The task is to determine the pressure that brings the band gap of WSe2 (P6_3/mmc) to 0.694 eV within 0.010 eV. All runs use PW91 in ABINIT 10.8.3. Structures: relaxed in advance with PBE+D3(BJ), not with the method used for these values. The set of permitted settings is 0, 1.5, 3 and 6 GPa. Runs outside this set are not possible.

The first run, at 0 GPa, gives 0.855 eV. The extreme setting used first gave a value above the target, so the search continues on one side only, with 1.5 GPa. The result is 0.767 eV. Drawing a straight line through the last two points puts the target near 2.7 GPa. The run at 3 GPa, the closest available setting, gives 0.696 eV. The result meets the target of 0.694 eV within tolerance. The search ends after three runs.

The table below lists every run described above, in order of execution.

| pressure (GPa) | band gap (eV) |
|---|---|
| 0 | 0.855 |
| 1.5 | 0.767 |
| 3 | 0.696 |